Calculations with G0W0@PBE in VASP were used to find the pressure at which SrSnO3 (cubic perovskite) has a minimum direct gap of 5.27 eV, within 0.07 eV. Before these calculations, the structures were relaxed with r2SCAN, which is a different method. Only the settings 0, 4, 8 and 16 GPa can be computed.

We started at 0 GPa and obtained 3.81 eV. Starting at the limit of the range, the first run gave too low a value. The remaining settings all lie on one side of it. Of these, 4 GPa comes next. Its run gives 4.22 eV. From the last two runs, a linear estimate puts the target at about 14.2 GPa. The run at the nearest setting, 16 GPa, yielded 5.23 eV. This lies within the tolerance of the target value. No further runs are needed.